Finding a crystal with a given density of states near the Fermi level among films with (001) faces that contain tantalum

Below, 11 films with (001) faces that contain tantalum are examined one at a time until one has a density of states near the Fermi level within 0.03 states/eV per atom of 1.25 states/eV per atom. Each density of states near the Fermi level is calculated with PBE in GPAW.

Earlier calculations give the mean nearest-neighbour distance for every candidate, as shown in the following table.

| candidate | crystal structure | film | mean nearest-neighbour distance (Å) |
|---|---|---|---|
| TaB(001) | rock salt | 9.2 Å | 2.251 |
| Zr2Ta3C5(001) | – | 11 Å, Zr at the surface | 2.233 |
| Ta(001) | bcc | 6.6 Å | 2.795 |
| HfTaNbGe6(001) | – | 14 Å, Hf at the surface | 2.694 |
| Ta3Si4Ge2(001) | C222 | 20.0 Å | 2.578 |
| Ta2Mo3(001) | – | 8 Å, Ta at the surface | 2.704 |
| TaC(001) | – | 11 Å, Ta at the surface | 2.187 |
| TaAl12(001) | Im-3 | 11.5 Å | 2.740 |
| Ta2W7(001) | – | 14 Å, Ta at the surface | 2.743 |
| TiTa2C3(001) | Immm | 18.8 Å | 2.182 |
| TaNbWGe6(001) | – | 14 Å, W at the surface | 2.600 |

Among films with (001) faces that contain tantalum, a larger mean nearest-neighbour distance has mostly gone with a higher density of states near the Fermi level in earlier results. We use this to pick the next candidate.

First we calculate Ta2Mo3(001), which gives 1.17 states/eV per atom. Too low. Moving to a larger mean nearest-neighbour distance, the search takes TaAl12(001), at 2.740 Å, which returns 0.42 states/eV per atom. TaAl12(001) moves the result away from the target, against what its mean nearest-neighbour distance would suggest. The search continues with this in mind. Since the value falls short of the target, Ta(001) was taken next because of its larger mean nearest-neighbour distance of 2.795 Å. The result is 1.25 states/eV per atom. This crystal is the one the search was for. It took three runs to find it.